**Search among crystals that contain chromium by Debye temperature**

A Debye temperature of 681.2 K, within 20.0 K, is the target for a search among 11 crystals that contain chromium. Each candidate is calculated in turn with PET-OMat-S in UPET 0.3.1. The table below lists the known mean atomic mass of each candidate.

\begin{tabular}{lr}
\hline
candidate & mean atomic mass (u) \\
\hline
Nb5Cr4W (P4/mmm) & 85.6 \\
TiCrCN (Cm) & 31.5 \\
Ta8Cr (I4/mmm) & 166.6 \\
Na3CrI6 (P-31c) & 88.2 \\
Ta2CrCN2 (P-6m2) & 75.7 \\
HfCrGa4 (Pmmm) & 84.9 \\
TiCrCN (Pmmm) & 31.5 \\
MgCrN2 (P6\_3/mmc) & 26.1 \\
TiCrSb2 (P-3m1) & 85.8 \\
CrCo2Si (Heusler) & 49.5 \\
VCr2WN2 (P4mm) & 61.1 \\
\hline
\end{tabular}

A trend is known from earlier results for crystals that contain chromium: a higher mean atomic mass mostly goes with a lower Debye temperature. It is applied here to guide the choice.

The first candidate is CrCo2Si, with a calculated Debye temperature of 497.3 K. With the result too low, MgCrN2 is calculated next, as its mean atomic mass of 26.1 u is lower. The value obtained is 971.7 K. With the result too high, TiCrCN (Cm) is calculated next, as its mean atomic mass of 31.5 u is higher. The value obtained is 672.9 K. This result is close enough to 681.2 K, and the crystal is taken as the one sought. In total, three runs were made.